Our goal: tune the biaxial strain in the (001) plane until the in-plane stress of Cd6Te3SeS2 (Cm) comes to 1.61 GPa, to within 0.20 GPa. Each run is a Stillinger-Weber calculation done in LAMMPS 22 Jul 2025. Keep in mind that runs are possible only at -2, -1, +1 and +2 %, and at no other setting.

At +1 %, our first calculation comes out at 0.87 GPa. Here the physics tells us where to go: more stretching needs more tensile stress. Our value is too low, so we step to +2 % and get 1.70 GPa. This result is close enough to the target of 1.61 GPa, which ends the search.